The objective is a change in volume per atom of −7.91 % for Sc2Ge2Te5 (P-3m1), to within 0.40 %, by adjusting the pressure. Each run is a rev-vdW-DF2 calculation in VASP. Calculations are available only at the following settings: 2, 4, 6 and 8 GPa.

The starting point is 2 GPa. The result there is −4.63 %. The first run used the setting at one end of the available range, and its result was too high. Only settings on one side therefore remain, and the next run uses 6 GPa. It gives −10.92 %.

Using a linear estimate from the last two runs, the target lies at about 4.1 GPa. The nearest available setting, 4 GPa, gives −8.08 %. This is within the tolerance of the target, and the search ends.

All runs discussed in the preceding text are summarized in the table below, in order of execution.

```
pressure (GPa)  change in volume (%)
2                              −4.63
6                             −10.92
4                              −8.08
```